The question addressed here is at which biaxial strain in the (001) plane the band gap of Ga2In4As3P3 (Cm) reaches 0.998 eV, within 0.005 eV, and calculations with GPAW at the HSE06@PBE level are used to answer it. The geometries entering these calculations stem from an earlier relaxation with PBEsol. In practice this question can only be addressed at -1.5, -1, -0.5 and 0 %, since these are the only settings at which runs are possible.

The search begins at 0 %, where the result is 0.925 eV. A value that is too low at the very end of the range leaves only the settings on one side to be tried, and the search accordingly moved to -0.5 %, where the result was 0.999 eV. The search is complete after two runs: -0.5 % gives 0.999 eV, which meets the target. Interpolated between the runs, the setting for a value of precisely 0.998 eV is about -0.493 %.